We want the biaxial strain in the (0001) plane at which HfTe2 (CdI2 type) has a volume per atom of 30.83 Å³, within 0.08 Å³. To find it, runs are made with PBE+rVV10L in VASP 6.6.1. Only the settings -2, -1, 0, +1 and +2 % are available for calculation.

Starting at 0 %, we obtain 29.99 Å³. So far the result is too low. Given that stretching a crystal usually gives it more volume, the setting on the side indicated is +2 %, and it yields 30.87 Å³. Since this is close enough to 30.83 Å³, the search ends at this point. If we interpolate between the runs, the value of exactly 30.83 Å³ corresponds to about +1.91 %.